Step by step: setting the mean nearest-neighbour distance of SrSb2O6 (P-31m) with the biaxial strain in the (0001) plane

For SrSb2O6 (P-31m), we want to find the biaxial strain in the (0001) plane at which the mean nearest-neighbour distance comes to 2.121 Å, within 0.002 Å. We answer this with calculations using PBE+D3(BJ) in CP2K. The settings available to us are limited to -1.5, 0, +1.5 and +3 %, so the search has to stay within these values.

As a starting point we choose 0 %, and the calculation gives 2.096 Å. At this point the result is too low. Here a basic fact helps us: stretching a crystal usually moves its atoms apart. Following it, we choose +1.5 % for the next run and obtain 2.109 Å. If we draw a straight line through the last two results, it meets the target at roughly +2.9 %. We take the closest available setting, +3 %, and get 2.122 Å. This is within the tolerance, so we stop. In total the search needed three runs.